### Finding the share of W replaced by Mo that gives NbW3Te8 (Pm) the wanted density

Using PBE+D3(BJ) in the unnamed code, I vary the share of W replaced by Mo until the density of NbW3Te8 (Pm) is 9.4 g/cm³ to within 0.1 g/cm³. The settings open to me are 0, 33.3, 66.7 and 100 %, and nothing else.

I started at 100 % and got 8.0 g/cm³.

My starting point was already at the end of the range, and the result there was too low. That leaves only one direction to go, so the next run was 66.7 %, which gave 8.4 g/cm³.

Right direction, not far enough. Next is 33.3 %, further on, which gives 8.9 g/cm³.

Still short of the target after a step the right way. I tried 0 %, further on: 9.4 g/cm³.

Close enough to 9.4 g/cm³. Search done.

For the record, these are all the runs in the order they were made.

| share replaced (%) | density (g/cm³) |
|---|---|
| 100 | 8.0 |
| 66.7 | 8.4 |
| 33.3 | 8.9 |
| 0 | 9.4 |